The aim is a minimum direct gap of 1.51 eV (within 0.30 eV) among 10 crystals that contain beryllium. LDA calculations in GPAW treat one candidate at a time.

For every candidate, mean atomic mass is known in advance:

| candidate | structure | mean atomic mass (u) |
|---|---|---|
| BeCdSeS | P3m1 | 58.11 |
| BeCdTeSe | P3m1 | 82.00 |
| Be2AsI | P3m1 | 54.96 |
| BeF2 | P6_222 | 15.67 |
| MgBeSi2As4 | I-4 | 48.65 |
| BeO | wurtzite | 12.51 |
| ZnBeHgS3 | P3m1 | 61.86 |
| BeCdHgSe3 | P3m1 | 93.15 |
| BeSe | wurtzite | 43.99 |
| BeS | wurtzite | 20.54 |

Earlier results for crystals that contain beryllium indicate that those with a higher mean atomic mass mostly have a smaller minimum direct gap, which is used to guide the search.

First in line is BeCdHgSe3, with a minimum direct gap of 0.21 eV. Since the value is too low, BeCdTeSe is tried next, having a lower mean atomic mass of 82.00 u. It yields 0.50 eV. From a straight line through the two latest points, the target lies near a mean atomic mass of 43.17 u. We calculate BeSe, at 43.99 u, and obtain 4.06 eV. Next comes ZnBeHgS3, whose mean atomic mass of 61.86 u is closest to the linear estimate of 71.22 u. Its result is 0.94 eV. Linear estimation from the latest pair suggests a mean atomic mass near 58.60 u, so BeCdSeS (58.11 u) is next, yielding 1.82 eV. The search concluded without a match. Based on the results obtained and the rule guiding the selection, the desired crystal should have a mean atomic mass between 58.11 u and 61.86 u, yet none of the remaining untried candidates falls within this range. The closest computed value, 1.82 eV, was found for BeCdSeS.